## Finding a target band gap among crystals that contain tellurium

This memo tracks a search through 13 crystals that contain tellurium for a band gap of 0.60 eV, within 0.06 eV. Each candidate is run separately with HSE03 in VASP 6.6.1. The geometries were taken as relaxed with r2SCAN, a different method from the one used for these results. We already have the mean atomic mass for all candidates, as shown in the table.

```
candidate,mean atomic mass (u)
K3NaTe2O8 (P-3m1),37
ZnCdTe2 (R3m),108
ZnCdHgTe3 (Imm2),127
MgHg4Te4Se (I-4),142
Cd5Te4Se (I-4m2),115
Cd8Te5Se3 (Pm),111
ZnCdTe2 (Pmn2_1),108
CdHg4Te4Se (I-4),150
PtSnTe4 (P2/m),137
InBiTe2 (R-3m),145
Sc2Ge2Te4S (Cm),86
ScCuTe2 (P3m1),91
Mg5Te3Se2 (C2/m),66
```

The choice is guided by earlier results for crystals that contain tellurium, where a higher mean atomic mass usually came with a smaller band gap.

Our first run is on ZnCdTe2 (R3m), which gives 1.37 eV.

The result is above target, so a higher mean atomic mass is called for. ZnCdHgTe3 has 127 u and comes out at 0.82 eV.

Linear estimate from the last two results: a mean atomic mass of about 135 u. Among the candidates left, PtSnTe4 is closest (137 u) and gives 0.00 eV.

No hit this time. With a target of 0.60 eV and the rule we searched by, the mean atomic mass we need lies between 127 u and 137 u, and none of the untried candidates falls inside it. This is after three runs. The closest value on record is ZnCdHgTe3's, 0.82 eV.